Reaching a target electron affinity in HfSeS (single layer) by adjusting the biaxial strain in its plane

We seek the biaxial strain in its plane at which HfSeS (single layer) has an electron affinity of 5.21 eV, to within 0.01 eV. The answer comes from PBEsol calculations run in VASP 6.6.1. No settings other than 0, +0.8, +1.6 and +2.4 % can be run.

The search begins at +1.6 %, which yields 5.16 eV. The value so far falls short of the target. To find the direction, a second run is made at +2.4 %, which gives 5.13 eV. Fitting a straight line through the last two runs suggests about +0.27 %. At 0 %, the nearest available setting, the value is 5.21 eV. The target of 5.21 eV is thus met within the tolerance. The search ends after three runs.

Table 1 gathers the runs described in this section. Each row corresponds to one run, in the order performed.

\begin{tabular}{lr}
\hline
strain (\%) & electron affinity (eV) \\
\hline
1.6 & 5.16 \\
2.4 & 5.13 \\
0 & 5.21 \\
\hline
\end{tabular}